# The pressure at which BaZrN2 (P4/nmm) attains a prescribed lattice parameter c

The target is a lattice parameter c of 7.9563 Å for BaZrN2 (P4/nmm), with a tolerance of 0.0200 Å. The pressure is varied between runs, each calculated with PBEsol in VASP. At settings other than 0, 4, 8, 12 and 16 GPa, no runs could be done.

The search begins at 0 GPa, where the result is 8.3202 Å. It is known that pressure usually shortens the lattice parameters. With the current value too high, the search therefore moves to 4 GPa, where the result is 8.1779 Å. Drawing a straight line through the two most recent results gives an estimate of about 10.2 GPa. At the nearest available setting, 12 GPa, the value is 7.9568 Å. With this value the tolerance is met, and the search is complete.